## The mean nearest-neighbour distance we want: a search through crystals that contain carbon

The task is to find, among 11 crystals that contain carbon, one whose mean nearest-neighbour distance is 2.0675 Å, within 0.0200 Å. I calculate candidates one by one with PBEsol in the unnamed code.

Each candidate's mean atomic mass, already known beforehand, is in the table below.

| candidate | mean atomic mass (u) |
|---|---|
| Si13C (R3) | 26.94 |
| Zr2TaC2N (P3m1) | 66.90 |
| VSi4C5 (Imm2) | 22.33 |
| MgZn3C4N8 (R-3m) | 23.78 |
| Ge3Sn2C (P3m1) | 77.89 |
| Ti4In2CO (P-3m1) | 56.14 |
| Si5C3 (Cm) | 22.06 |
| Si4Ge3SnC2 (Cm) | 47.30 |
| Ti4CN2 (I4/mmm) | 33.07 |
| Ti7CN6 (R-3m) | 30.79 |
| TaAlC2 (P4/mmm) | 57.99 |

Earlier results for crystals that contain carbon show that those with a higher mean atomic mass mostly have a larger mean nearest-neighbour distance, and I use that to guide the choice. The first candidate is Si5C3, with a mean nearest-neighbour distance of 1.7767 Å. That is too low, so I take a crystal with a higher mean atomic mass next: Si4Ge3SnC2, whose mean atomic mass is 47.30 u. It gives 2.0786 Å. It falls within the tolerance, so this crystal is the one, found after two runs.